## Screening crystals with the antifluorite structure by elastic constant C12

Here the question is which of 11 crystals with the antifluorite structure reaches an elastic constant C12 of 49 GPa, within 4 GPa. We answer it by calculating one candidate after another with PBE in GPAW.

The following table reports the formation energy of each candidate as known from earlier calculations.

| candidate | formation energy (eV/atom) |
|---|---|
| Ti2Ni | 0.041 |
| V2Ni | 0.445 |
| Co2P | -0.556 |
| Hg2Sn | 0.064 |
| Rb2Te | -1.011 |
| Mg2Pt | -0.610 |
| Al2Cu | -0.181 |
| Cu2Ru | 0.885 |
| Cd2Pt | -0.232 |
| Ga2Pt | -0.585 |
| Ti2Co | -0.047 |

The search draws on a trend among crystals with the antifluorite structure: in earlier results, those with a higher formation energy mostly show a higher elastic constant C12.

1. We begin with Co2P and obtain 122 GPa.
2. To bring the result down, the next candidate is Rb2Te, whose formation energy of -1.011 eV/atom is lower. It gives 7 GPa.
3. To raise the result, the next candidate is Ga2Pt, whose formation energy of -0.585 eV/atom is higher. It gives 101 GPa.
4. A linear estimate calls for a formation energy of about -0.821 eV/atom. The nearest candidate still untried is Mg2Pt, at -0.610 eV/atom, and its result is 49 GPa.

With this result, the search has found the crystal it looks for.